Which biaxial strain in the (10-10) plane brings LuCuSn (P6_3mc) to the desired density

The question was at which biaxial strain in the (10-10) plane the density of LuCuSn (P6_3mc) comes to 9.763 g/cm³, within 0.020 g/cm³. I answered it by calculations with PBEsol in GPAW. As it stands, we can compute results at -1.6, -0.8, 0, +0.8 and +1.6 % and at no other settings.

At -0.8 %, the first calculation gave 10.071 g/cm³. With the result too high, I relied on the fact that stretching a crystal usually lowers its density. That points towards +0.8 %, which gave 9.857 g/cm³. A linear estimate from the last two runs places the target at about +1.50 %. I ran the nearest available setting, +1.6 %, and obtained 9.752 g/cm³. With this result the target is met within the tolerance, after three runs.